Which of the crystals that contain tungsten has the wanted effective electron mass

The question is this. Which of 13 crystals that contain tungsten has an effective electron mass of 0.97 mₑ, within 0.10 mₑ? The effective electron mass is calculated for one candidate at a time, with r2SCAN in VASP 6.6.1.

We begin with known results. Earlier calculations provide the minimum direct gap of each candidate, as listed below.

| candidate | structure | minimum direct gap (eV) |
|---|---|---|
| WPbO4 | P2_13 | 4.873 |
| WSe3 | P4/ncc | 0.694 |
| BeWO4 | F-43m | 5.362 |
| ZnCd2WN4 | Pc | 1.943 |
| WPb2O5 | C2/m | 3.545 |
| Ba2SrWO6 | R-3 | 3.435 |
| NaScW2O8 | I-4 | 3.713 |
| WSnO4 | Pnna | 1.373 |
| WTeO6 | P6/mmm | 0.777 |
| Sr3WO6 | R-3 | 3.651 |
| HfWO5 | Pmn2_1 | 1.253 |
| WTeO6 | P2_1 | 2.177 |
| Cu2WSnO6 | R-3 | 0.833 |

Earlier results for crystals that contain tungsten show a pattern. Those with a larger minimum direct gap mostly have a larger effective electron mass. This guides the choice of candidates.

The search starts with WSe3, which gives 0.72 mₑ.

Too low. We move to a larger minimum direct gap and select WSnO4, with 1.373 eV. There the value is 2.65 mₑ.

On a linear estimate, the target corresponds to a minimum direct gap of about 0.782 eV. The nearest remaining candidate is WTeO6 (P6/mmm), with a minimum direct gap of 0.777 eV. It yields 0.26 mₑ.

A straight line through the two latest results suggests a minimum direct gap of about 0.954 eV. Since Cu2WSnO6 lies nearest, at 0.833 eV, it is calculated next. The value is 0.94 mₑ.

The search is complete after four runs. This is the crystal sought.